To find which of 9 crystals that contain hafnium reaches a density of 8.9 g/cm³ within 0.2 g/cm³, the candidates are calculated one after another with SIESTA at the vdW-DF-cx level.

Each candidate's mean atomic mass, known from the outset, is collected in the table that follows.

```
candidate      structure  mean atomic mass (u)
HfPd4Te5Se5         P3m1                 109.1
HfSi3SnC3            R3m                  52.2
HfWO5               I4mm                  63.2
HfSnPb2O6           C2/m                  80.8
Hf5TaN6             P2/m                  96.5
HfZn2        cubic Laves                 103.1
Zr2HfV2N5           R-3m                  53.3
HfSi2O6             C222                  36.7
HfMoC2             P-4m2                  74.6
```

Since earlier results for crystals that contain hafnium show that those with a higher mean atomic mass mostly have a higher density, the mean atomic mass of each candidate offered a guide to where its density would lie. Calculated first, HfSi3SnC3 has a density of 6.2 g/cm³. The value lies below the target, which points to a candidate whose mean atomic mass is higher. For HfMoC2, with 74.6 u, the result is 8.8 g/cm³. This crystal is therefore the one that was sought, and the search ended there.